I want to know at what pressure the lattice parameter a of Pt3Sn (Cu3Au type) comes to 3.963 Å, within 0.002 Å, and I determine this from PBEsol calculations run in the unnamed plane-wave code. My runs are limited to 0, 2, 4 and 8 GPa.

The first run, at 2 GPa, gives 3.995 Å. The value so far is too high. Since pressure usually shortens the lattice parameters, I moved to 4 GPa, which gave 3.984 Å. A linear estimate from the last two points puts the target near 7.8 GPa. I ran the closest setting, 8 GPa, and got 3.964 Å. That is within tolerance, so I stopped there.

The table below lists every run described above, in the order I made them.

\begin{tabular}{lr}
\hline
pressure (GPa) & a (Å) \\
\hline
2 & 3.995 \\
4 & 3.984 \\
8 & 3.964 \\
\hline
\end{tabular}